At which biaxial strain in the (0001) plane does the volume per atom of GaInO3 (R32) reach 11.60 Å³, within 0.01 Å³? This is answered by calculations with PET-OMat-S in UPET 0.3.1. The admissible settings are -1, -0.5, 0, +0.5 and +1 %, and no values between them are computed.

A first calculation at 0 % gives 11.64 Å³. Result so far: too high. Physical basis for the next step: stretching a crystal usually gives it more volume. Next setting: -0.5 %, giving 11.58 Å³. The target of 11.60 Å³ falls between the results of two adjacent settings, -0.5 % and 0 %. Both miss the tolerance. The nearer result belongs to -0.5 % and is 11.58 Å³. On a straight line between the two results, the target is reached at about -0.33 %.